The target is a mean nearest-neighbour distance of 2.102 Å for ZrTiSn2O6 (P4/mmm), within 0.002 Å, and the variable to adjust is the pressure. Each run was a calculation with PBEsol in VASP. It should be said that runs could only be carried out at 0, 4, 8 and 12 GPa, and no intermediate settings were considered.

A first run was made at 0 GPa, and the result is 2.129 Å.

It is known that pressure usually brings the atoms closer together. As the result up to this point was too high, this pointed towards 8 GPa, which gave 2.103 Å. This is close enough to 2.102 Å to meet the tolerance, and so the search ended.